From a set of 10 crystals of space group R-3m, a crystal with a mean nearest-neighbour distance of 2.443 Å, allowing a deviation of 0.030 Å, is to be found. Each candidate is calculated individually in SIESTA at the WC level. Known values of the mean atomic mass for the candidates are collected in the table below.

```
candidate,mean atomic mass (u)
MnFeCo3Pd3,76
Sr3P2O8,35
MgGa2Sb2,81
MgGa2As2,63
LiSbSe2,72
Au2O3F,77
MgGa2P2,45
Mg2CuAg3,73
KCu3O2,44
MnFeCo3Ni3,58
```

Candidates are selected using a trend found in earlier results for crystals of space group R-3m: those with a higher mean atomic mass mostly have a larger mean nearest-neighbour distance. A first calculation is made for KCu3O2, yielding 1.946 Å. This result is below the target, so a crystal with a higher mean atomic mass is taken next: MgGa2As2, whose mean atomic mass is 63 u. It gives 2.561 Å. From the last two results, a linear estimate points to a mean atomic mass of roughly 59 u. Among those left, MnFeCo3Ni3 is closest with 58 u. It returns 2.462 Å. With this result inside the tolerance, the crystal is identified as the one sought, after three runs.